Crystals that contain selenium screened for a target band gap

The aim is to identify, among 15 crystals that contain selenium, one with a band gap of 1.6 eV (within 0.2 eV), calculating candidates one after another with TASK in GPAW. Prior to computing the properties, each structure was relaxed with LDA.

Each candidate's mean atomic mass, known before the search, is shown below.

```
candidate,structure,mean atomic mass (u)
Mg4TeSe3,Cm,57.72
Mg6SeS5,P3m1,32.09
Sc2GeTe3Se,Imm2,89.19
Cd6SeS5,P3m1,76.14
Pb3TeSeS,P3m1,143.37
Zn4TeSe3,Cm,78.25
Hg6SeS5,P3m1,120.23
Hg6Te3SeS2,Cm,144.12
ZrHf2TiSe8,P-42m,93.99
Mg5Zn3Te2Se6,P1,65.42
Y2CdSe4,spinel,86.59
Cd6Te3SeS2,Cm,100.03
GaInSe2,I4/mcm,85.62
LiBSe2,P3m1,43.92
GeSb2Te3Se,Imm2,111.13
```

Since, for crystals that contain selenium, a higher mean atomic mass has mostly been found together with a smaller band gap, this trend served as a guide for the choice.

Calculation starts with Zn4TeSe3, which gives 2.5 eV. Too high. A crystal with a higher mean atomic mass is chosen, ZrHf2TiSe8 (93.99 u), and gives 0.8 eV. Joining the last two results by a straight line gives an estimated mean atomic mass of about 86.58 u, and Y2CdSe4, with 86.59 u, is the closest candidate left. Its result is 1.7 eV. Because this result lies within the tolerance, this crystal is the one sought, identified after three runs.